**Screening of crystals of four elements for a set density**

The aim is to find, among 12 crystals of four elements, one with a density of 11.68 g/cm³, within 0.30 g/cm³. Candidates are calculated one at a time with r2SCAN in VASP. The mean atomic mass of each candidate is already known and is listed below.

| candidate | mean atomic mass (u) |
|---|---|
| InCu2Au2Sb (I4mm) | 126.3 |
| Cu2ZnSnSe4 (I-4) | 78.4 |
| Ca6Sb2AsN (Fm-3m) | 57.3 |
| Na2SnPbO4 (P-6m2) | 54.5 |
| AlGaIn2S6 (P1) | 51.9 |
| AlIn7Sb2P6 (Pm) | 78.8 |
| Hf2TaIrO8 (Cmm2) | 71.5 |
| Cs3BiAs2F18 (P-3) | 45.8 |
| Y2GaInO6 (R3) | 45.8 |
| HfW2MoSi5 (Cm) | 86.9 |
| BaZnAsF (P4/nmm) | 74.2 |
| HfTaZnPt (P4mm) | 155.0 |

Earlier results for crystals of four elements show that those with a higher mean atomic mass mostly have a higher density, and this guides the choice. Ca6Sb2AsN is the first candidate. Its density is 3.48 g/cm³. Too low. Next comes InCu2Au2Sb, whose mean atomic mass is higher at 126.3 u, and it gives 11.55 g/cm³. This is within the tolerance of the target, so this crystal is the one sought.